Among 9 films with (0001) faces, we look for one whose band gap is 2.2 eV, allowing 0.2 eV. Each candidate's band gap is calculated in turn using PBE in Quantum ESPRESSO 7.5.

From earlier calculations, the mean nearest-neighbour distance of each candidate is already known, and the values are listed below.

```
candidate      crystal structure                     film  mean nearest-neighbour distance (Å)
AlGaO3(0001)                 R-3                    8.9 Å                                1.870
Al2O3(0001)                 R-3c                    6.6 Å                                1.796
CoCuAu(0001)                   –  13 Å, Au at the surface                                2.520
AlN(0001)               P6_3/mmc                   12.6 Å                                1.915
NbMo2(0001)            CdI2 type                    8.4 Å                                2.612
Ag2Au(0001)            CdI2 type                   14.5 Å                                2.923
Pd(0001)                P6_3/mmc                    4.5 Å                                2.788
Sc2O3(0001)                 R-3c                    9.6 Å                                2.032
Fe3CoNi(0001)                  –   8 Å, Ni at the surface                                2.383
```

For films with (0001) faces, earlier results indicate that the mean nearest-neighbour distance and the band gap mostly move in opposite directions, with a larger mean nearest-neighbour distance going with a smaller band gap. We let this guide the search.

The first candidate is Ag2Au(0001), whose band gap comes out at 0.0 eV. The result is too low, so we pick CoCuAu(0001), which has a smaller mean nearest-neighbour distance of 2.520 Å. Its calculation gives 0.0 eV. The value is too low. A smaller mean nearest-neighbour distance should help, so we take Sc2O3(0001), whose mean nearest-neighbour distance is 2.032 Å, and obtain 4.2 eV. A straight line through the last two results puts the target at a mean nearest-neighbour distance of about 2.264 Å. Of the candidates left, Fe3CoNi(0001) comes nearest with 2.383 Å, and it gives 0.0 eV. After four runs, the search stops without finding the crystal it was meant to find. The rule behind the search and the values obtained so far place the wanted mean nearest-neighbour distance between 2.032 Å and 2.383 Å, but no remaining candidate has a mean nearest-neighbour distance in that range. Of the crystals computed, Sc2O3(0001) came closest, with 4.2 eV.